Volume per atom across crystals that contain gallium

Using r2SCAN in VASP, candidates from 10 crystals that contain gallium are calculated one after the other until one has a volume per atom within 0.500 Å³ of 10.432 Å³. Known mean atomic mass for all candidates:

```
candidate          mean atomic mass (u)
ScGa3O6 (Cm)                         35
GaIn2As2P (I-4m2)                    80
Ga3Ge2 (P4/mbm)                      71
Mg2Ti3GaO8 (R-3m)                    28
Ga3AsN2 (Cmc2_1)                     52
Ga4SbAs3 (R3m)                       78
Mn2Ga (I4/mmm)                       60
ScGa2InO6 (P-3m1)                    40
Ga2AsN3 (R3)                         43
GaInAsP (R3m)                        73
```

Among crystals that contain gallium, a higher mean atomic mass has mostly gone with a larger volume per atom in earlier results, so the choice is made with that in mind.

Ga3Ge2 is calculated first and gives 19.306 Å³. The result lies above the target, so the search moves to a lower mean atomic mass. Ga2AsN3, at 43 u, gives 12.562 Å³. A linear estimate from the last two results places the target near a mean atomic mass of 34 u. The closest remaining candidate is ScGa3O6 (35 u), which gives 10.639 Å³. Close enough to 10.432 Å³. This crystal is the one, found after three runs.